We sought the pressure at which the melting point of AlRh (CsCl type) reaches 2866.3 K, within 30.0 K. The melting point was calculated with PBEsol in VASP 6.6.1. Melting was simulated with a machine-learned potential, and the result corrected to PBEsol. Only 0, 2.5, 5, 7.5 and 10 GPa are available as settings for the runs.

The first run, at 10 GPa, gives 3104.6 K. An extreme setting was tried first. It gave a value that was too high, which left settings on one side only. The second run, with 5 GPa, gave 2923.2 K.

From a straight line through the last two results, the target lies at about 3.4 GPa. At 2.5 GPa, the closest setting, the value is 2779.6 K. 2.5 GPa and 5 GPa are adjacent settings, and the target of 2866.3 K falls between their results. Neither result lies within the tolerance. The search therefore ends without a match. The nearest result is 2923.2 K, from 5 GPa. By linear interpolation, the target would be reached near 4.0 GPa.